Using r2SCAN in VASP, we work through 10 crystals that contain cobalt, one at a time, in search of a density of 6.090 g/cm³ within 0.200 g/cm³.

Each candidate comes with a known mean atomic mass, collected in the table below.

| candidate | structure | mean atomic mass (u) |
|---|---|---|
| Co3PtGe4 | Pm | 82.8 |
| Co2NiPtGe4 | Pm | 82.8 |
| Nb2MnCo3 | P6_3/mmc | 69.6 |
| ZrTaCo4Si4 | Cmmm | 62.0 |
| Al4CoNiPt2 | Pm | 77.0 |
| TiTaCo6 | P4/mmm | 72.8 |
| Ta7Co6 | R-3m | 124.6 |
| CoNiSi2 | Pmn2_1 | 43.4 |
| Al3CoNi | Imm2 | 39.7 |
| Al6CoNi4Pt | P4/mmm | 54.2 |

For crystals that contain cobalt, earlier results link a higher mean atomic mass to a mostly higher density, and the search relies on this link.

Our first calculation, for Co3PtGe4, gives a density of 10.000 g/cm³. The result is too high. A lower mean atomic mass points to CoNiSi2, with 43.4 u, and the calculation gives 6.181 g/cm³. The value lies within the tolerance, so this is the crystal in question and no further candidates need checking.